**The transverse speed of sound across crystals that contain lead: a search for a set value**

The aim is to identify, among 8 crystals that contain lead, a crystal whose transverse speed of sound is 1.75 km/s within 0.06 km/s. Candidates are calculated sequentially with revTPSS, using VASP.

The table below gives the known mean atomic mass of every candidate.

| candidate | mean atomic mass (u) |
|---|---|
| HfPbO3 (cubic perovskite) | 86.74 |
| SnPbTeS (P4/mmm) | 121.39 |
| PbZrO3 (cubic perovskite) | 69.28 |
| PbTiO3 (cubic perovskite) | 60.61 |
| PbSe (rock salt) | 143.09 |
| PbTe (rock salt) | 167.40 |
| PbS (rock salt) | 119.63 |
| CsPbBr3 (cubic perovskite) | 115.96 |

Earlier results show that for crystals that contain lead the transverse speed of sound is mostly lower when the mean atomic mass is higher. The choice of candidates follows this trend.

The first candidate is PbTiO3, with a calculated transverse speed of sound of 3.55 km/s.

As the result lies above the target, PbSe is chosen next for its higher mean atomic mass of 143.09 u. It yields 1.86 km/s.

With the value too high, the next choice is PbTe, whose mean atomic mass of 167.40 u is higher. The calculation gives 1.76 km/s.

The result agrees with the target of 1.75 km/s within the tolerance, and this crystal is therefore the one that was sought.